### Finding the right strain along [100] under uniaxial stress for a chosen transverse strain in ZnNi (P4/mmm)

We look for the strain along [100] under uniaxial stress that gives ZnNi (P4/mmm) a transverse strain of -1.140 %, within 0.100 %. Each run is a PBEsol calculation in VASP 6.6.1. Runs were possible at a fixed set of settings only. These were -3, -1.5, +1.5 and +3 %.

The first run is at -3 %. It gives 1.135 %.

The search tries -1.5 % next and gets 0.573 %. The reason for this choice is simple. The value was too high, and a crystal that is stretched in one direction usually shrinks across it.

A straight line through the last two runs hits the target at about +3.1 %. The nearest available setting is +3 %. It gives -1.158 %.

The target is reached, and the search ends after three runs.